**The strain along [001] under uniaxial stress that gives Na2Se (antifluorite) a chosen uniaxial stress**

This search looks for the strain along [001] under uniaxial stress that brings the uniaxial stress of Na2Se (antifluorite) to -0.638 GPa. A deviation of up to 0.100 GPa is accepted. All runs use LDA in SIESTA. Calculations could be carried out at -3, -1.5, +1.5 and +3 % and at no other settings.

A first calculation at -3 % returns -1.221 GPa. The value obtained so far is too low. Since more stretching needs more tensile stress, the search moves to +1.5 %. This run gives 0.627 GPa.

Fitting a straight line to the last two runs points to about -1.6 %. We take -1.5 % as the nearest option. The result is -0.611 GPa. This value meets the target of -0.638 GPa within the tolerance. The search is complete.